# Matching a set mean nearest-neighbour distance for Cd4Hg2Se5S (P3m1) by varying the strain along [0001] under uniaxial stress

Runs with Stillinger-Weber in LAMMPS 22 Jul 2025 are used to determine the strain along [0001] under uniaxial stress at which Cd4Hg2Se5S (P3m1) has a mean nearest-neighbour distance of 2.5998 Å, within 0.0005 Å. Runs can be carried out at -1, -0.5, 0, +0.5 and +1 %, and nowhere in between.

The first run, at +0.5 %, gives 2.5983 Å.

At this stage the result is too low. It is known that stretching a crystal usually moves its atoms apart, so the search moved to +1 %, which gave 2.6000 Å.

As this is within the tolerance around the target, the search ends.

By interpolation, a value of exactly 2.5998 Å corresponds to about +0.941 %.